For Fe2CoO4 (spinel), I look for the pressure at which the density comes to 6.43 g/cm³, within 0.02 g/cm³, using PBEsol in GPAW. Keep in mind that the setup allows 0, 5, 10 and 20 GPa and nothing else.

I start at 0 GPa and get 5.98 g/cm³. So far the value comes out too low. I choose 10 GPa next because pressure raises the density, and it gives 6.21 g/cm³. The linear estimate from the last two runs puts the target at about 19.6 GPa. At 20 GPa, the closest setting I can use, the value is 6.42 g/cm³. That meets the target: at 20 GPa the value is 6.42 g/cm³, after three runs in all.